At which biaxial strain in the (0001) plane does the volume per atom of Ga4C3 (R-3m) come to 12.371 Å³, within 0.030 Å³? This is determined here with PET-OMat-S calculations carried out in UPET 0.3.1. Only the settings -1.6, -0.8, 0, +0.8 and +1.6 % are available for the runs.

Starting at 0 %, the calculation returns 12.701 Å³. Stretching a crystal usually gives it more volume, as is known from physics. With the current value too high, this fixes the side on which the next setting lies, and -0.8 % was therefore run. Its result was 12.543 Å³. A straight line through the last two results reaches the target at about -1.67 %. The nearest available setting is -1.6 %, which gives 12.387 Å³. The value now agrees with the target of 12.371 Å³ within the tolerance, and the search is complete after three runs.